## A screen of crystals of space group R3m that contain sulfur for a chosen band gap

The aim is to find, among 8 crystals of space group R3m that contain sulfur, a crystal with a band gap of 0.29 eV, accepted within 0.03 eV. Each candidate is calculated separately with r2SCAN+rVV10, using VASP. Earlier calculations provide the formation energy for every candidate, as shown in the following table.

| candidate | formation energy (eV/atom) |
|---|---|
| Ge2SnSb2S6 | -0.28 |
| MgHgS2 | -0.80 |
| GaInS2 | -0.74 |
| Hg4SnTeS4 | -0.18 |
| PbSnS3 | -0.54 |
| HgSnS2 | -0.27 |
| ScGeSbS4 | -0.95 |
| SnBiSbS4 | -0.21 |

The choice of candidates is guided by earlier results for crystals of space group R3m that contain sulfur: there, a higher formation energy mostly comes with a smaller band gap.

The search begins with Ge2SnSb2S6, which gives 0.00 eV.

Since the value is too low, a candidate with a lower formation energy is chosen next. This is PbSnS3, whose formation energy is -0.54 eV/atom, and its result is 0.18 eV.

The last two results, joined by a straight line, meet the target at a formation energy of about -0.70 eV/atom. Of the remaining crystals, GaInS2 (-0.74 eV/atom) is closest. It gives 1.45 eV.

The search ends here without a match. Judging by the results so far and the rule that guided the search, the wanted crystal should have a formation energy between -0.74 eV/atom and -0.54 eV/atom, yet none of the untried candidates falls in that range. The closest result came from PbSnS3, at 0.18 eV.